Finding the right thickness of a film with (11-20) faces for a chosen electron affinity in Mg3HgTe3S (P3m1)

At which thickness of a film with (11-20) faces does the electron affinity of Mg3HgTe3S (P3m1) reach 3.508 eV, within 0.030 eV? Calculations with PW91 in SIESTA 5.4.2 can answer this. The structures themselves were not relaxed here. That was done before, with PBEsol. Runs were possible at a fixed set of settings only. These were 4.5, 6.7, 8.9 and 11.1 Å.

We start at 4.5 Å. The result is 2.857 eV. A value that is too low at an end of the range leaves just one direction to go. So the search moves to 6.7 Å. This run gives 3.182 eV. Right direction, too small a step. At 8.9 Å, further on, the result is 3.399 eV. The change helped but fell short. A run further along, at 11.1 Å, gives 3.492 eV. This is close enough to the target of 3.508 eV. The search stops after four runs.